For ZrSnSeS3 (P3m1), the biaxial strain in the (0001) plane is sought at which the band gap comes to 0.540 eV within 0.009 eV. The runs use rev-vdW-DF2 in VASP. Calculations are available only at the following settings: -0.75, 0, +0.75 and +1.5 %.

At 0 %, the first run yields 0.427 eV. The value is too low. With only one run the direction is unknown, so a second run follows at +1.5 %, giving 0.541 eV. The value falls inside the tolerance around the target, 0.540 eV, and the search ends. An interpolation between the runs gives about +1.487 % for exactly 0.540 eV.